## Screening crystals that contain germanium by band gap

This search goes through 9 crystals that contain germanium one at a time, calculating the band gap with HSEsol in the unnamed code, until one reaches 0.510 eV within 0.060 eV. The geometries used here come from an earlier relaxation with rVV10.

Known values of the mean atomic mass for the candidates are as follows.

| candidate | structure | mean atomic mass (u) |
|---|---|---|
| GeSnS4 | P-3m1 | 53.3 |
| Au2Ge2Te5 | P-3m1 | 130.8 |
| In2Ge2O5 | P-3m1 | 50.5 |
| Lu2Ge2O5 | P-3m1 | 63.9 |
| GePbSe2 | P4mm | 109.4 |
| VGe2BiS5 | P3m1 | 62.8 |
| GeSb2Te3Se | R3m | 111.1 |
| NiGeSe2 | P4mm | 72.3 |
| GeO | Cmce | 44.3 |

The choice is guided by earlier results for crystals that contain germanium: in these, a higher mean atomic mass usually comes with a smaller band gap. The search starts with Lu2Ge2O5, giving 1.462 eV. Too high. A higher mean atomic mass should help, so GePbSe2 (109.4 u) comes next, giving 0.469 eV. That identifies the crystal sought, and no further candidates are needed.